Step by step: reaching a chosen Debye temperature in AlP (zinc blende) by changing the share of Al replaced by In

At which share of Al replaced by In does the Debye temperature of AlP (zinc blende) reach 533.3 K, within 10.0 K? We answer this with calculations using PBEsol in VASP. Runs are available at 0, 25, 50, 75 and 100 % and at no other settings.

A first calculation at 50 % yields 375.4 K.

That is too low. With one run we cannot yet tell which way to go, so we try 0 % next and get 535.2 K.

This is within the tolerance of the target, so the search ends here after two runs.

Interpolated between the runs, the setting for exactly 533.3 K is about 0.6 %.